To see at which number of layers MoSe2 (P6_3/mmc) attains a band gap of 1.18 eV, within 0.03 eV, we run a sequence of calculations with LDA in GPAW. For the structures themselves we relied on a previous relaxation with rev-vdW-DF2. We should keep in mind that runs can only be made at the following settings: 1, 2, 3 and 4 layers.

We begin at 3 layers and obtain 1.00 eV. The value is below the target. With a single point the direction is not yet known, so a second run follows at 1 layer. It gives 1.50 eV.

Since the results at 1 layer and 3 layers bracket the target, the next run is at 2 layers, in between. We obtain 1.17 eV. That meets the tolerance, and we can stop after three runs.